## Finding the biaxial strain in the (001) plane that gives LaAlO3 (cubic perovskite) a chosen mean nearest-neighbour distance

For LaAlO3 (cubic perovskite), we search for the biaxial strain in the (001) plane that brings the mean nearest-neighbour distance to 2.0556 Å, allowing a deviation of 0.0005 Å. All runs use PBE+D3(BJ) in GPAW. Only the following settings are available for runs: -0.5, 0, +0.5 and +1 %.

Starting at 0 %, we find 2.0538 Å. Our current result is too low. We know that stretching a crystal usually moves its atoms apart, and this tells us to move to +0.5 %. There the value is 2.0553 Å. Since this is within the tolerance, the search is finished after two runs.